## Crystals of two elements with a given maximum zone-centre phonon frequency without LO shift

The search seeks, among 14 crystals of two elements, one with a maximum zone-centre phonon frequency without LO shift of 156.61 cm⁻¹ to within 20.00 cm⁻¹, calculating each candidate in turn with rev-vdW-DF2 in VASP. The candidates, with their known mean atomic mass:

| candidate | mean atomic mass (u) |
|---|---|
| SiI4 (P-43m) | 107.1 |
| MoS2 (P6_3/mmc) | 53.4 |
| MnI2 (CdI2 type) | 102.9 |
| Hf2Pd (antifluorite) | 154.5 |
| VS2 (CdI2 type) | 38.4 |
| BP (P6_3/mmc) | 20.9 |
| SnS (P4/nmm) | 75.4 |
| SnO2 (rutile) | 50.2 |
| BeTe (P-3m1) | 68.3 |
| InAs (zinc blende) | 94.9 |
| InS (R-3m) | 73.4 |
| AsI3 (R-3) | 113.9 |
| InSe (P-6m2) | 96.9 |
| NbW (CsCl type) | 138.4 |

Among crystals of two elements, a higher mean atomic mass has mostly gone with a lower maximum zone-centre phonon frequency without LO shift in earlier results. The choice of candidates follows this rule.

1. Calculation begins with SnS, whose maximum zone-centre phonon frequency without LO shift is 196.42 cm⁻¹.
2. To lower the result, InAs, with a higher mean atomic mass of 94.9 u, is calculated next: 202.28 cm⁻¹.
3. With InAs the result moved away from the target, so mean atomic mass is an imperfect guide. To lower the result, MnI2, with a higher mean atomic mass of 102.9 u, is calculated next: 179.59 cm⁻¹.
4. The value is too high. SiI4 is calculated next, because its mean atomic mass of 107.1 u is higher. The result is 368.50 cm⁻¹.
5. The value for SiI4 runs against the expected trend, and mean atomic mass alone does not determine the outcome. To lower the result, NbW, with a higher mean atomic mass of 138.4 u, is calculated next: 232.63 cm⁻¹.
6. The value is too high. Hf2Pd is calculated next, because its mean atomic mass of 154.5 u is higher. The result is 150.20 cm⁻¹.

This crystal is therefore the one sought, and the search ends.